Which of 13 crystals with the zinc-blende structure has an elastic constant C11 of 83 GPa, within 8 GPa? Each candidate is calculated in turn. The calculations use PET-MAD-S 1.6 in UPET. The table below shows the mean nearest-neighbour distance for each candidate. These values come from earlier calculations.

\begin{tabular}{lr}
\hline
candidate & mean nearest-neighbour distance (Å) \\
\hline
ZnTe & 2.65 \\
GaBi & 2.75 \\
AgSe & 2.55 \\
GaSb & 2.66 \\
BAs & 2.07 \\
SiGe & 2.40 \\
GaAs & 2.46 \\
MgSe & 2.58 \\
TaGe & 2.52 \\
ScN & 2.11 \\
GaP & 2.36 \\
GaN & 1.95 \\
InN & 2.16 \\
\hline
\end{tabular}

Among crystals with the zinc-blende structure, a larger mean nearest-neighbour distance mostly goes with a lower elastic constant C11. Earlier results show this. The choice of candidate follows from it.

GaBi is calculated first. Its elastic constant C11 is 64 GPa. The result is too low. Next comes GaSb, with a smaller mean nearest-neighbour distance of 2.66 Å. Its value is 74 GPa. A linear estimate from the last two results points to a mean nearest-neighbour distance near 2.58 Å. The closest candidate left is MgSe, with 2.58 Å. Its result is 60 GPa. For MgSe, the value went the wrong way. The rule of thumb failed here. The mean nearest-neighbour distance alone does not decide. The search continues. Since the value is too low, I pick TaGe, whose mean nearest-neighbour distance is smaller at 2.52 Å. Result: 83 GPa. This is the crystal sought. The search is complete.